Finding the pressure that gives a target minimum direct gap for GeTe (R3m)

For GeTe (R3m), I searched for the pressure that gives a minimum direct gap of 0.538 eV within 0.020 eV, using PBE in CP2K. The setting can only take the values 0, 1, 2, 3 and 4 GPa.

The initial calculation at 0 GPa gives 0.823 eV. Result of the first run is too high, and it was taken at the outermost setting. The search therefore continues on the only side left, with 1 GPa, giving 0.729 eV. Fitting a line through the last two results puts the target near 3.0 GPa. I ran the nearest setting, 3 GPa: 0.535 eV. That is close enough to 0.538 eV to be within the tolerance, so no further runs are needed.